A crystal with a target ionisation energy among films that contain aluminium

An ionisation energy of 3.880 eV, within 0.080 eV, is the target. The 10 candidates are films that contain aluminium, and each is calculated individually with PBEsol in VASP 6.6.1.

The candidates are listed below together with their band gap. Each value is taken from earlier calculations.

```
candidate,crystal structure,film,band gap (eV)
AlGa4As4P(010),Cm,7.9 Å,0.97
AlAgO2(10-10),P6_3/mmc,7.5 Å,1.14
Al3In2As2P3(11-20),R3m,8.1 Å,1.24
AlP(10-10),wurtzite,6.7 Å,1.74
Sc2AlInN4(010),Cm,6.3 Å,0.96
CaAl2Si2(11-20),–,"8 Å, Ca at the surface",0.34
Al3As2P(100),I-4m2,9.9 Å,0.71
AlGaO3(11-20),R3m,7.7 Å,2.14
CaAlAs(11-20),P3m1,7.9 Å,0.32
ScAlN2(001),I4_1/amd,6.3 Å,1.43
```

For films that contain aluminium, earlier results link band gap and ionisation energy. Those with a larger band gap mostly have a higher ionisation energy. This relation guides the choice. The first calculation is for AlAgO2(10-10). It yields an ionisation energy of 5.211 eV. Since the result is too high, CaAl2Si2(11-20) is chosen next for its smaller band gap of 0.34 eV. It yields 3.913 eV. The result meets the target of 3.880 eV within the tolerance. This crystal is the one sought, and the search ends after two runs.